To determine the biaxial strain in the (010) plane at which W3MoSi8 (C2/m) attains a strain normal to the plane of 0.5 %, within 0.1 %, a series of PBEsol calculations was carried out in VASP. Calculations are available only at -3, -1.5, +1.5 and +3 %, so the search is confined to these settings.

A first run at +3 % produces -1.0 %.

It is known that a crystal that is stretched in a plane usually gets thinner across it. As the result so far was too low, the search continued with -1.5 %, yielding 0.5 %. That result falls within the tolerance, which brought the search to an end.